**Finding the biaxial strain in the (0001) plane that gives MgPbSeS (P-6m2) a set mean nearest-neighbour distance**

Which biaxial strain in the (0001) plane gives MgPbSeS (P-6m2) a mean nearest-neighbour distance of 2.800 Å, within 0.001 Å? Runs with SCAN in VASP settle it. Calculations are limited to the settings -0.8, 0, +0.8 and +1.6 %.

The first run, at 0 %, gives 2.809 Å. The value so far is too high. Since stretching a crystal usually moves its atoms apart, the next setting is -0.8 %, which gives 2.800 Å. The result is close enough to 2.800 Å, and the search ends here.